# A screen of crystals of space group Pmm2 that contain oxygen for a target density

The question here is which of 10 crystals of space group Pmm2 that contain oxygen has a density of 5.649 g/cm³ to within 0.100 g/cm³. We calculate the density candidate by candidate with r2SCAN, using the unnamed code. Below, the candidates are listed together with their known mean atomic mass.

| candidate | mean atomic mass (u) |
|---|---|
| Cr3MoO12 | 27.75 |
| HfTiPb2O6 | 73.68 |
| Ca2In2O5 | 43.31 |
| CaTi2PbO6 | 43.90 |
| ZrTiSn2O6 | 47.25 |
| Zr2SnPbO6 | 60.44 |
| BaSrHfTiO6 | 54.73 |
| ZrHf2GeO8 | 54.07 |
| ReW3O12 | 58.11 |
| SrTiSnPbO6 | 55.74 |

For crystals of space group Pmm2 that contain oxygen, earlier results indicate that the density is mostly higher where the mean atomic mass is higher. We rely on this when choosing candidates.

The first candidate is Ca2In2O5, with a density of 4.631 g/cm³. This is too low, so we turn to a crystal with a higher mean atomic mass: ZrHf2GeO8, whose mean atomic mass is 54.07 u. It gives 8.220 g/cm³. From a linear estimate based on the last two results, the target corresponds to a mean atomic mass near 46.36 u. The closest remaining candidate is ZrTiSn2O6 (47.25 u), which yields 5.678 g/cm³. That result lies within the tolerance, which makes this crystal the one sought. The search took three runs in total.